Reaching a target density in Sr3HfTi2O9 (P4/mmm) by adjusting the biaxial strain in the (001) plane

Using SevenNet-l3i5 in SevenNet, we look for the biaxial strain in the (001) plane that brings the density of Sr3HfTi2O9 (P4/mmm) to 5.726 g/cm³, with a tolerance of 0.010 g/cm³. The available settings are limited to -1, 0, +1 and +2 %.

We start at 0 % and get 5.813 g/cm³.

Our current value is too high, and stretching a crystal usually lowers its density. The search therefore moves to +1 %, which gives 5.729 g/cm³.

That is within the tolerance, so the search ends here.